The question here is which of 11 crystals of space group R3m has a maximum zone-centre phonon frequency without LO shift of 361.68 cm⁻¹, to within 20.00 cm⁻¹. We calculate the maximum zone-centre phonon frequency without LO shift for one candidate at a time with PET-OMat-S+D3(BJ) in UPET. Earlier calculations give the following bulk moduli for the candidates.

| candidate | bulk modulus (GPa) |
|---|---|
| B4AsP3 | 151.3 |
| Zr2BrN2Cl | 50.8 |
| ScAlIn2N4 | 193.9 |
| Ga3In2N5 | 148.1 |
| Hf2BrN2Cl | 48.4 |
| Ga4In3P7 | 72.4 |
| InTe | 24.5 |
| Zn2PBr | 35.6 |
| SiGeSn2 | 51.0 |
| Ti2BrN2Cl | 52.8 |
| Si7SnC8 | 200.4 |

For crystals of space group R3m, previous results suggest that the maximum zone-centre phonon frequency without LO shift is usually higher when the bulk modulus is higher. This steers the search.

The first candidate is InTe, and its maximum zone-centre phonon frequency without LO shift comes out as 200.96 cm⁻¹.

This is below the target, so we move to a crystal with a higher bulk modulus, namely Ti2BrN2Cl (52.8 GPa), which gives 604.56 cm⁻¹.

From a straight line through the last two results, the bulk modulus we want is about 35.8 GPa. The nearest remaining candidate is Zn2PBr (35.6 GPa), giving 352.29 cm⁻¹.

This crystal is the one sought, which ends the search after three runs.